Tuning the volume per atom of Sc3AlGa2N6 (Cm) by biaxial strain in the (100) plane

For Sc3AlGa2N6 (Cm), the volume per atom should reach 12.520 Å³, give or take 0.020 Å³. The setting varied is the biaxial strain in the (100) plane, and each run uses SevenNet-l3i5 in SevenNet 0.13.0. Runs are available only at the following settings: -0.8, 0, +0.8 and +1.6 %.

At +0.8 %, the starting point, the result is 12.661 Å³. The value so far is too high. Since stretching a crystal usually gives it more volume, the next setting to try is -0.8 %, and it gives 12.400 Å³. From a straight line through the two latest results, the target should be reached at roughly -0.06 %. At 0 %, the nearest setting available, the result is 12.530 Å³. This result is close enough to the target of 12.520 Å³, and the search stops after three runs.

Each run described above appears in the table below, in the order in which it was carried out.

```
strain (%)  volume per atom (Å³)
0.8                       12.661
-0.8                      12.400
0                         12.530
```